**Finding the biaxial strain in the (100) plane at which BiSbAs2O10 (P-1) reaches a target volume per atom**

For BiSbAs2O10 (P-1), the aim is to find the biaxial strain in the (100) plane at which the volume per atom comes to 15.2 Å³, within 0.1 Å³, using MACE-MPA-0 calculations in MACE. Only the settings -2, -1, 0, +1 and +2 % were available for the runs.

Starting at 0 %, the calculation gives 14.7 Å³. It is known that stretching a crystal usually gives it more volume. With the present value too low, the next run therefore uses +2 %, which yields 15.2 Å³. This is within the tolerance, so the search ends here.